Which of 12 films that contain cobalt has a density of states near the Fermi level of 1.143 states/eV per atom, within 0.030 states/eV per atom? The density of states near the Fermi level is determined for one candidate at a time with Quantum ESPRESSO using PBEsol.

The mean nearest-neighbour distance of each candidate is known from earlier calculations and is listed in the following table.

```
candidate,crystal structure,film,mean nearest-neighbour distance (Å)
CoRuSi2(110),P4/mmm,6.1 Å,2.3737
Ca3Co6Sb2As4(101),–,"11 Å, Sb at the surface",2.4186
Co3Ni2(001),C2/m,7.7 Å,2.3795
CoNiSi(010),Pnma,7.3 Å,2.2660
Fe2CoNi(001),Cmcm,4.0 Å,2.3389
CoPdGe2(100),P2_1,14.3 Å,2.3769
Co2NiCu2(001),Immm,18.6 Å,2.4269
CoNiSi2(110),P4/mmm,9.8 Å,2.3382
Co2MoB4(001),Immm,12.4 Å,1.9214
ZnCoAsBr(11-20),R3m,3.5 Å,2.3379
CoNiGe2(010),Pmc2_1,5.9 Å,2.2811
YCo2Ge2(100),I4/mmm,5.9 Å,2.4014
```

Among films that contain cobalt, earlier results indicate that a larger mean nearest-neighbour distance mostly goes together with a higher density of states near the Fermi level, which served as a guide in selecting the next candidate.

The search starts with Ca3Co6Sb2As4(101), for which the calculation gives 0.806 states/eV per atom. The value lies below the target, which points to a candidate whose mean nearest-neighbour distance is larger. For Co2NiCu2(001), with 2.4269 Å, the result is 1.142 states/eV per atom. This value matches the target of 1.143 states/eV per atom within the tolerance, so this crystal is the one sought.